# Screening sheets that contain selenium for a given electron affinity

Among 16 sheets that contain selenium, we look for one with an electron affinity of 4.20 eV, within 0.10 eV. Each candidate is calculated in turn with r2SCAN in VASP 6.6.1. The geometries come from an earlier relaxation with PBEsol. The candidates and their band gaps, as found in earlier calculations, are these:

| candidate | band gap (eV) |
|---|---|
| ScSb3Te3Se3 | 0.845 |
| SnPbSeS | 1.389 |
| VSeS | 0.489 |
| GeSnSb4Te4Se4 | 0.342 |
| Hf2Se3S | 0.876 |
| Sc2ZnSe4 | 1.330 |
| Ti2Se3S | 0.675 |
| GeSnSe4 | 0.479 |
| Ti2SeS3 | 0.652 |
| SnSe | 1.018 |
| HfSn3Se3S5 | 0.742 |
| Ge3Se2S4 | 0.281 |
| Zr2Se3S | 1.171 |
| PdPtSe2S2 | 1.431 |
| SbAsTe2Se | 0.920 |
| ScSbSe3 | 0.717 |

Previous work on sheets that contain selenium shows that their band gaps and electron affinities mostly move in opposite directions, which guides the selection.

Starting with Ti2SeS3, we obtain an electron affinity of 5.85 eV. Too high. The next candidate should have a larger band gap, so we take Sc2ZnSe4 (1.330 eV). Its result is 4.24 eV. With a value this close to the target of 4.20 eV, this crystal is the answer, found after two runs.